Which of 10 crystals of space group P6/mmm has a Young's modulus of 154.95 GPa, to within 3.00 GPa? To answer this, the Young's modulus is calculated with MACE-MPA-0 in MACE for one candidate at a time.

The table below lists the mean nearest-neighbour distance of each candidate, taken from earlier calculations.

```
candidate   mean nearest-neighbour distance (Å)
LaEuAl6Ru4                               2.6613
YCo3Ir2                                  2.6055
TiCu2                                    2.5035
MgGa6Fe6                                 2.5435
NbRh6Ge6                                 2.5296
CoNiSn2                                  2.6170
LaMg2Al3                                 2.9103
YGa2                                     2.6913
In2Ni3Au                                 2.6275
YAg3Si2                                  2.7666
```

In earlier results for crystals of space group P6/mmm, the mean nearest-neighbour distance and the Young's modulus mostly move in opposite directions, those with a larger mean nearest-neighbour distance having a lower Young's modulus. This serves as a guide to the choice.

The search begins with YCo3Ir2, whose Young's modulus is calculated to be 185.98 GPa.

This result is too high, so a crystal with a larger mean nearest-neighbour distance is taken next: YAg3Si2, with a mean nearest-neighbour distance of 2.7666 Å. It gives 89.26 GPa.

A straight line through the last two results places the target at a mean nearest-neighbour distance of about 2.6572 Å. Of the remaining candidates, LaEuAl6Ru4 comes closest, with 2.6613 Å, and gives 110.28 GPa.

Since the value falls short of the target, the next candidate should have a smaller mean nearest-neighbour distance. The choice falls on CoNiSn2 (2.6170 Å), which gives 157.01 GPa.

This crystal thus satisfies the criterion, and the search ends here.